At which strain along [001] under uniaxial stress does the minimum direct gap of SiGe3O8 (C2/m) reach 3.202 eV, within 0.010 eV? We answer this with r2SCAN calculations in VASP. Runs can be performed at -2.4, -1.6, -0.8 and 0 %, but not at any intermediate setting.

We start at 0 %, which gives 3.114 eV.

Starting from an extreme setting, the first result came out too low. This leaves the settings on one side only, and the next run, with -0.8 %, yields 3.142 eV.

Drawing a straight line through the latest two points puts the target near -2.51 %. At -2.4 %, the closest setting, the result is 3.230 eV.

A straight line through the last two runs reaches the target at about -1.89 %. The nearest available setting, -1.6 %, gives 3.182 eV.

We close the search with -1.6 % as the best setting, at 3.182 eV, though it is outside the tolerance. The target of 3.202 eV lies between the results for the neighbours -2.4 % and -1.6 %, and a straight line between them meets it at about -1.93 %.